Using GPAW with LDA, we search for the biaxial strain in the (001) plane at which Mg2AlAgSe4 (I-42m) reaches a band gap of 1.652 eV, within 0.010 eV. Calculations are available only at the following settings: 0, +0.8, +1.6 and +2.4 %.

The search begins at +2.4 %, where the result is 1.622 eV.

Since the first run already sat at one end of the range of settings and its value was too low, the remaining candidates all lie on one side of it. Of these, +1.6 % comes next, and it gives 1.672 eV.

Since +1.6 % and +2.4 % are adjacent settings and their results bracket 1.652 eV without either being close enough, no setting satisfies the target. The best we can do is +1.6 %, which gives 1.672 eV. A straight line through the two results crosses the target near +1.92 %.